Among 10 crystals of space group R3m, I looked for one with a minimum direct gap of 1.85 eV to within 0.07 eV. The calculations were done with PBE in Quantum ESPRESSO, one candidate at a time. Before these calculations, the structures had been relaxed with PBEsol. The table below gives the known mean atomic mass of each candidate.

| candidate | mean atomic mass (u) |
|---|---|
| Ge4Sn3Te3Se4 | 96.10 |
| YScAl2N4 | 30.48 |
| Zn2TeSe | 84.33 |
| Cs2TiBr3Cl3 | 73.31 |
| Mg4Zn4Se3S5 | 47.25 |
| Na2Li2SO | 17.99 |
| Al4InP5 | 37.76 |
| YAl2InN4 | 39.21 |
| MgCdS2 | 50.21 |
| AlInCd3O6 | 52.28 |

The choice was guided by earlier results for crystals of space group R3m, where those with a higher mean atomic mass mostly had a smaller minimum direct gap.

The first candidate was Al4InP5, with a minimum direct gap of 2.04 eV. Too high, so the search moved to a higher mean atomic mass. The next candidate, YAl2InN4 with 39.21 u, gave 1.90 eV. Since that is close enough to 1.85 eV, this crystal is the one the search was meant to find, and the search ends after two runs.